## Finding a wanted minimum direct gap among crystals that contain oxygen

Which of 10 crystals that contain oxygen has a minimum direct gap of 6.8 eV, to within 0.2 eV? We calculate the minimum direct gap one candidate at a time with G0W0@PBE in ABINIT 10.8.3. We took the structures as relaxed with PBE+D3(BJ) and did not relax them again. The known mean atomic mass of each candidate is given in the following table.

```
candidate	structure	mean atomic mass (u)
HgO	P3_221	108.3
MgH2O2	P-3m1	11.7
ZnO	wurtzite	40.7
ZnO	rock salt	40.7
TiZnCl2O2	Pmm2	36.0
WMoO4	P-6m2	57.3
ZnO	P6_3/mmc	40.7
CaH2O2	P-3m1	14.8
BiClO	P4/nmm	86.8
TiHgCl2O2	Pmm2	58.6
```

The choice is guided by a trend seen in earlier results for crystals that contain oxygen: a higher mean atomic mass mostly means a smaller minimum direct gap.

We start with MgH2O2, which gives 7.4 eV. Too high, so we pick a higher mean atomic mass. For CaH2O2, with 14.8 u, we get 6.8 eV. This crystal meets the target of 6.8 eV, so the search stops after two runs.